The question is at which share of Ti replaced by Pd the lattice parameter a of TiO2 (I4_1/amd) reaches 3.771 Å, within 0.003 Å. This is answered by calculations with PBEsol in the unnamed plane-wave code. The available settings are limited to 0, 5.56, 10 and 25 %.

A first calculation was made at 10 %, giving 3.791 Å.
Because the value lies above the target and the direction is unknown after one run, a run at 0 % followed. It gives 3.770 Å.
That lies within the tolerance, and no further runs were needed.
An interpolation between the calculated points places exactly 3.771 Å at roughly 0.48 %.